For Cu6SeS5 (Cm), which biaxial strain in the (010) plane brings the volume per atom to 16.174 Å³? We accept a result within 0.020 Å³. Calculations are done with PBEsol, using Quantum ESPRESSO. The available settings are -2.4, -1.6, -0.8 and 0 %. No other values can be run.

Starting at 0 % gives 16.598 Å³. The current result is too high. We know that stretching a crystal usually gives it more volume. So we move to −0.8 %. The result there is 16.462 Å³. Draw a straight line through the last two points. It hits the target near −2.49 %. The next run is at −2.4 % and gives 16.177 Å³. The result lies within the tolerance, so the search is over.